# Which biaxial strain in the (10-10) plane yields the wanted mean nearest-neighbour distance for Co4AgRh (P-6)

Task: find the biaxial strain in the (10-10) plane at which the mean nearest-neighbour distance of Co4AgRh (P-6) reaches 2.5734 Å, within 0.0020 Å. Calculations with RPBE in SIESTA 5.4.2 answer this. The available settings are 0, +1.5, +3 and +4.5 %, and nothing in between can be run.

Run one: +3 %, giving 2.5522 Å. Below target. A second run at +4.5 % is needed to see the direction, and it gives 2.5306 Å. By a linear estimate, the target lies near +1.5 %. The next run uses the nearest setting, +1.5 %, and returns 2.5739 Å. With 2.5739 Å, the run at +1.5 % meets the target. This took three runs in all.